Finding a target volume per atom for Ta2NbN3 (P-6) by varying the biaxial strain in the (10-10) plane

Here we search for the biaxial strain in the (10-10) plane that gives Ta2NbN3 (P-6) a volume per atom of 10.93 Å³, with a tolerance of 0.03 Å³, by running PBEsol calculations in Quantum ESPRESSO 7.5. Runs are available at -2, -1, 0, +1 and +2 % and at no other settings.

Starting at 0 %, the calculation returns 11.23 Å³. The result is too high, and stretching a crystal usually gives it more volume. Following that, we choose -1 % for the next run and obtain 11.09 Å³. Drawing a straight line through the last two results, we expect the target near -2.1 %. We run at -2 %, the closest setting we can use, and get 10.95 Å³. That result is close enough to 10.93 Å³, and we can stop.